The task is to find the biaxial strain in its plane at which Ge2Sn2Te3Se (single layer) has a band gap of 0.204 eV, give or take 0.010 eV. We use LDA in GPAW and try one setting after another. For these calculations we started from crystal structures that had been relaxed with rev-vdW-DF2. Only -0.8, 0, +0.8 and +1.6 % are available as settings for the runs, and any answer must be chosen from among them.

Our first calculation, at 0 %, yields 0.295 eV.

That lies above the target, and one run alone cannot tell us the direction. A second run at +0.8 % gives 0.353 eV.

If we draw a straight line through the two most recent results, it meets the target near -1.26 %. We therefore run at -0.8 %, the closest available setting, and get 0.208 eV.

The result lies within the tolerance, which means the search is finished. Reaching 0.204 eV took three runs.